**Strain along [0001] under uniaxial stress as a control on the band gap of AlGaInN3 (P3m1)**

This section traces a search for the strain along [0001] under uniaxial stress at which the band gap of AlGaInN3 (P3m1) equals 0.87 eV, within 0.02 eV, based on PBEsol calculations performed in VASP 6.6.1. It should be kept in mind that the calculations were restricted to -2.4, -1.2, 0, +1.2 and +2.4 %.

Starting at 0 %, the result is 0.81 eV. The value lies below the target. Since one run alone cannot show the direction, we try -1.2 % next and obtain 0.88 eV. That result is close enough to the target, so no further runs are needed. In total the search took two runs.